**Screening crystals with the rock-salt structure by degree of spin polarisation near the Fermi level**

Of 14 crystals with the rock-salt structure, we looked for one with a degree of spin polarisation near the Fermi level of 68.8 % to within 2.0 %, calculating the degree of spin polarisation near the Fermi level with WC in FLEUR for one candidate at a time. Structural relaxation had been done separately, with PBEsol.

The known mean atomic mass of all candidates is given below.

```
candidate  mean atomic mass (u)
FeTe                       91.7
EuSe                      115.5
GdP                        94.1
SmS                        91.2
GdS                        94.7
GdN                        85.6
ErAs                      121.1
CoO                        37.5
FeO                        35.9
HoBi                      187.0
CrC                        32.0
MnO                        35.5
EuO                        84.0
PrAs                      107.9
```

Earlier results for crystals with the rock-salt structure showed that those with a higher mean atomic mass mostly had a higher degree of spin polarisation near the Fermi level, and this guided the choice.

We started with CrC, which gave 37.1 %. To bring the value up, we picked GdN, with a higher mean atomic mass of 85.6 u, and obtained 71.2 %. From a straight line through the two latest results, the target lay near a mean atomic mass of 81.8 u. We took EuO, at 84.0 u, and obtained 90.7 %. The step to EuO led away from the target, against expectation, so the mean atomic mass did not tell the whole story. The search continued. Since the result was too high, we chose CoO, with a lower mean atomic mass of 37.5 u. It gave 69.9 %. This was the crystal the search had been looking for, found after four runs.